### Share of N replaced by As as a control on the distance to the site's neighbours of TaMoN (P4/nmm)

At which share of N replaced by As does the distance to the site's neighbours of TaMoN (P4/nmm) come to 2.5879 Å, within 0.0800 Å? Calculations with r2SCAN+SOC in the unnamed plane-wave code are used to answer this. The available settings were limited to 0, 6.25, 12.5 and 25 %.

With the setting at 12.5 %, the first result is 2.4323 Å. This is too low, and one run does not show which way to go, so a second run is made at 0 %. It gives 2.2093 Å.

A straight line through the last two runs reaches the target at about 21.2 %. The nearest available setting is 25 %, which gives 2.8425 Å. No available setting reaches the target of 2.5879 Å within the tolerance. It lies between the results for the neighbouring settings 12.5 % and 25 %, but neither comes close enough. The closest is 12.5 %, with 2.4323 Å, and a straight line between the two results reaches 2.5879 Å at about 17.2 %.

Below, the runs are collected in the order in which they were performed.

| share replaced (%) | mean distance to neighbours (Å) |
|---|---|
| 12.5 | 2.4323 |
| 0 | 2.2093 |
| 25 | 2.8425 |